Tuning the volume per atom of GeTe (R3m) by biaxial strain in the (0001) plane

The task is to find the biaxial strain in the (0001) plane at which the volume per atom of GeTe (R3m) reaches 27.69 Å³, within 0.03 Å³. This is determined by calculations with rSCAN in GPAW. Permitted settings for the runs: -0.75, 0, +0.75 and +1.5 %.

At 0 %, the calculated value is 27.87 Å³.

Stretching a crystal usually gives it more volume, and the value so far is too high. The next run accordingly uses −0.75 % and yields 27.69 Å³.

The result is within the tolerance, so no further runs are needed. Total: two runs.